**Searching among tungsten-doped crystals that contain nitrogen for a given change in volume per atom**

Our goal is a crystal with a change in volume per atom of −1.230 %, within 0.050 %, among 13 tungsten-doped crystals that contain nitrogen. With PBEsol in the unnamed code, we calculate one candidate at a time until we find one.

Before starting, we gather the distance to the site's neighbours of each candidate from earlier calculations in the following table.

```
candidate,crystal structure,defect,mean distance to neighbours (Å)
Zr4Ta3VC4N4,P3m1,"W-doped, cell of 32 atoms",2.1823
Hf2Ti3C2N3,R3m,"W-doped, cell of 40 atoms",2.1956
MoN,Amm2,"W-doped, −3% biaxial strain in the (10-10) plane, cell of 32 atoms",2.1156
TiMoN2,C2/m,"W-doped, cell of 32 atoms",2.1243
TaNb4N5,P-6m2,"W-doped, cell of 40 atoms",2.1849
ZrHfTi2N4,Pmmm,"W-doped, cell of 32 atoms",2.1717
TaN,WC type,"W-doped, −2.4% biaxial strain in the (0001) plane, cell of 36 atoms",2.1750
SiN2,Pa-3,"W-doped, cell of 48 atoms",2.0343
Nb4N3,I4/mmm,"W-doped, cell of 35 atoms",2.1604
ZrN,rock salt,"W-doped, cell of 32 atoms",2.2509
Hf2Ti2NbN5,R3m,"W-doped, cell of 40 atoms",2.1931
Zr3Hf2NbN6,P3m1,"W-doped, cell of 48 atoms",2.1777
Zr2HfTiN4,P2/m,"W-doped, cell of 32 atoms",2.2264
```

Among tungsten-doped crystals that contain nitrogen, earlier results show that the change in volume per atom is mostly smaller when the distance to the site's neighbours is larger, which gives us a sensible order in which to test the candidates. We begin the search with W-doped MoN, obtaining a change in volume per atom of 0.070 %. Because the value is above the target, we look for a larger distance to the site's neighbours and take W-doped Zr4Ta3VC4N4 (2.1823 Å). Its result is −0.674 %. A straight line through the last two results puts the target at a distance to the site's neighbours of about 2.2321 Å. Of the candidates left, W-doped Zr2HfTiN4 is closest, at 2.2264 Å. It gives −1.265 %. With this result the search is over, because this crystal is the one being sought.